# Screening crystals that contain tin by net spin moment per atom

The goal here is to find, among 11 crystals that contain tin, one with a net spin moment per atom of 0.84 μB, within 0.04 μB. Candidates were calculated one after another with PBEsol in VASP. Below, each candidate is listed with its density of states near the Fermi level as found in earlier calculations.

```
candidate          DOS within 0.2 eV of the Fermi level (states/eV per atom)
Fe2PtSn (F-43m)                                                        0.644
CrSn2 (P6_422)                                                         0.706
CoCu2Sn (P4mm)                                                         0.609
HfRuSn2O6 (C2/m)                                                       0.393
CuSnO3 (R-3)                                                           0.540
Mn3Ir3Sn2 (P4mm)                                                       0.897
Y2NiSnO6 (P4/mmm)                                                      0.198
Sr2CrSnO6 (Fm-3m)                                                      0.431
Mn3Sn (I4/mmm)                                                         0.621
La2FeSnS6 (Fm-3m)                                                      0.607
Co2AgSn (Pmm2)                                                         1.316
```

The choice is guided by earlier results for crystals that contain tin. In these, crystals with a higher density of states near the Fermi level mostly also have a larger net spin moment per atom. First in line is Mn3Sn. Its net spin moment per atom is 0.24 μB. Too low, so we looked for a higher density of states near the Fermi level. The choice is Mn3Ir3Sn2, whose density of states near the Fermi level is 0.897 states/eV per atom, and the result is 1.05 μB. Drawing a straight line through the two most recent results gives a density of states near the Fermi level of roughly 0.825 states/eV per atom. Among those left, CrSn2 (0.706 states/eV per atom) is nearest, and its result is 0.82 μB. This crystal meets the target of 0.84 μB and is the one we wanted. The search took three runs.